Searching crystals of two elements for a given band gap

Here is the search for a band gap of 4.736 eV, within 0.100 eV, among 9 crystals of two elements. Each candidate was calculated in turn with G0W0@PBEsol in VASP 6.6.1. These calculations start from structures that had already been relaxed with r2SCAN+D3(BJ).

For guidance I had the mean atomic mass of all candidates already, as in this table.

```
candidate  structure  mean atomic mass (u)
SnSe2           Ibam                    92
HfS2       CdI2 type                    81
HfCl4           P2/c                    64
GaSe           P-6m2                    74
ZrS2       CdI2 type                    52
BiBr            C2/m                   144
RuO4            C2/c                    33
HfSe2      CdI2 type                   112
GaSe             R3m                    74
```

To choose, I relied on what earlier results show for crystals of two elements: where the mean atomic mass is higher, the band gap is mostly smaller.

I started with ZrS2, which gave 1.773 eV. The value was below the target. Going to a lower mean atomic mass meant RuO4, at 33 u, which gave 4.763 eV. That puts it within the tolerance, so I stopped the search with this crystal.